### Adjustment of the thickness of a film with (10-11) faces to reach a chosen surface energy for VB2 (P6/mmm)

For VB2 (P6/mmm), we look for the thickness of a film with (10-11) faces giving a surface energy of 2.490 J/m², accepting results within 0.020 J/m². The calculations use r2SCAN in VASP. The permitted settings are fixed at 3.9, 7.8, 11.7 and 15.6 Å, and no other values can be requested.

At 11.7 Å, the initial run yields 2.129 J/m². This is too low, and one run does not show which way to go, so a second run is made at 3.9 Å. It gives 2.482 J/m². This lies within the tolerance, so the search ends.